For NiO (R-3m), the transverse strain depends on the strain along [0001] under uniaxial stress. We look for the setting that gives -0.725 %, within 0.090 %, using PBEsol in VASP 6.6.1. The available settings are limited to -2.4, -1.2, +1.2 and +2.4 %. Other settings cannot be computed.

A first calculation at -2.4 % gives 0.908 %. Here the result is too high. Since a crystal that is stretched in one direction usually shrinks across it, we can tell where to look rather than guess. The next run uses -1.2 %, and it yields 0.458 %. A linear estimate from the last two runs puts the target at about +2.0 %. The closest setting we can use is +2.4 %, and it gives -0.908 %. With the target between the results at -1.2 % and +2.4 %, the obvious next step is +1.2 %. It yields -0.445 %. No available setting meets the target. Between the neighbours +1.2 % and +2.4 % the result crosses -0.725 %, but both miss it by more than the tolerance. The nearer one is +2.4 %, which gives -0.908 %. Drawing a straight line between them, we would expect the target at about +1.9 %.